Which of 11 crystals that contain oxygen has a band gap of 3.23 eV, to within 0.07 eV? The band gap is obtained candidate by candidate from PBE calculations in GPAW. All structures had been relaxed with PBEsol prior to the calculations reported here.

The mean atomic mass of each candidate is already known and is listed below.

```
candidate            mean atomic mass (u)
Sr2HfTiO6 (Pmm2)                    49.76
Si3SnO8 (Immm)                      27.58
BaCaZr2O6 (Fm-3m)                   45.59
Mg4GeSnSe4O4 (Cm)                   47.75
SrZrSnPbO6 (P4/mmm)                 60.07
LiAsO3 (R-3)                        25.97
SrCdAs2O7 (P-1)                     41.99
TiSnO4 (P6_3mc)                     38.43
SbO2 (C2/c)                         51.25
In2Si2O7 (C2/m)                     36.16
YAlO3 (R-3c)                        32.78
```

Earlier calculations on crystals that contain oxygen indicate that mean atomic mass and band gap mostly move in opposite directions: a higher mean atomic mass usually accompanies a smaller band gap. The candidates are chosen accordingly.

The search begins with TiSnO4, whose band gap comes out as 3.96 eV.

This is too high, so a crystal with a higher mean atomic mass is taken next: BaCaZr2O6, whose mean atomic mass is 45.59 u. It gives 3.28 eV.

This crystal is therefore the one sought, and the search ends.